I looked for a crystal among 11 crystals of space group I-42m whose band gap is 4.35 eV, allowing 0.20 eV either way, using r2SCAN in the unnamed plane-wave code on one candidate at a time.

Earlier calculations give the following formation energy for the candidates:

| candidate | formation energy (eV/atom) |
|---|---|
| Zr3SnO8 | -3.2242 |
| Cu2HgSiSe4 | -0.3545 |
| Zr2TiSnO8 | -3.0756 |
| Zr2GeSnO8 | -2.7288 |
| Mg2AlAgTe4 | -0.7455 |
| CdAu2GeTe4 | -0.1487 |
| Na3VO4 | -2.3207 |
| ZnAu2SnTe4 | -0.1916 |
| Ga2InCuTe4 | -0.1925 |
| KNa2SbS4 | -1.0029 |
| KLaTi2O6 | -3.3107 |

Among crystals of space group I-42m, a higher formation energy has mostly gone with a smaller band gap in earlier results, so I let that guide which candidate to try. The first candidate is Mg2AlAgTe4, and its band gap comes out as 2.31 eV. That is too low, so I take a crystal with a lower formation energy: Na3VO4, with -2.3207 eV/atom. It gives 4.33 eV. This is the crystal I was looking for.